A target effective hole mass among crystals of three elements

The search covers 9 crystals of three elements for an effective hole mass of 0.6 mₑ, within 0.1 mₑ. Each candidate is run separately with r2SCAN in VASP 6.6.1. Before these calculations, the crystal structures had been relaxed with PBEsol.

From earlier calculations, the candidates have the following band gaps:

```
candidate       band gap (eV)
Si3PbC4 (Cm)            1.821
GaBP2 (P-4m2)           0.585
AlGa4P5 (R3m)           1.853
GeSn3O8 (P2/m)          1.709
Ga3AlN4 (Pm)            2.881
ScInO3 (C2/m)           3.560
ScBiO3 (R3c)            3.547
LaSc3O6 (P3m1)          3.737
CdP2O6 (P-31m)          4.859
```

Since a larger band gap has mostly meant a larger effective hole mass for crystals of three elements in earlier results, the next candidate is picked by its band gap.

Starting with ScInO3, the calculated effective hole mass is 2.7 mₑ. The result is too high. Next comes GaBP2, whose band gap is smaller (0.585 eV). It gives 0.2 mₑ. Since the result falls short of the target, the next candidate is chosen with a larger band gap. This is Si3PbC4, with a band gap of 1.821 eV, and its calculation yields 0.6 mₑ. That matches the target of 0.6 mₑ, so this is the crystal sought, found after three runs.